## Finding the share of Zr replaced by Al at which ZrRu (CsCl type) has the desired lattice parameter a

For ZrRu (CsCl type), the share of Zr replaced by Al is sought at which the lattice parameter a equals 3.191 Å to within 0.010 Å. The calculations use PBE in SIESTA 5.4.2. Calculations are possible at 0, 33.3, 66.7 and 100 % and at no other settings.

A first run is made at 66.7 %. It gives 3.108 Å.
The value is too low, but a single run does not indicate the direction. A second run at 0 % gives 3.274 Å.
By a linear estimate from the last two runs, the target lies near 33 %. The closest available setting, 33.3 %, gives 3.194 Å.
This value meets the tolerance, and no further runs are needed.

A summary of the runs, in the sequence in which they were made, is given below.

| share replaced (%) | a (Å) |
|---|---|
| 66.7 | 3.108 |
| 0 | 3.274 |
| 33.3 | 3.194 |